# A wanted volume per atom for MgSiAs2 (I-42d), reached by changing the biaxial strain in the (100) plane

The volume per atom of MgSiAs2 (I-42d) should reach 23.0 Å³ within 0.1 Å³. The biaxial strain in the (100) plane is varied to find the point. Method: r2SCAN, program: VASP. Calculations can be done for -4.5, -3, -1.5 and 0 % and for no other settings.

The first run is at 0 %. It gives 23.4 Å³. Stretching a crystal usually gives it more volume. The value so far is too high. So −1.5 % is tried next. It gives 23.0 Å³. This lies within the tolerance. The search ends.